In this exercise, the biaxial strain in the (100) plane is varied until the band gap of Zn2CdHgS4 (Cm) equals 0.76 eV within 0.01 eV. The values are calculated with PBEsol using VASP 6.6.1. Runs may be carried out at -3, -2, -1 and 0 %, and at no other settings.

At 0 %, the initial run gives 0.80 eV. The first run was made at the extreme setting, and the value obtained is too high. Only settings on one side remain, so -1 % is taken next. It gives 0.78 eV. From a linear estimate based on the last two runs, the target should be reached at about -2.0 %. The run at -2 %, the nearest possible setting, gives 0.75 eV. The result therefore meets the target within the tolerance. In total, three runs were needed.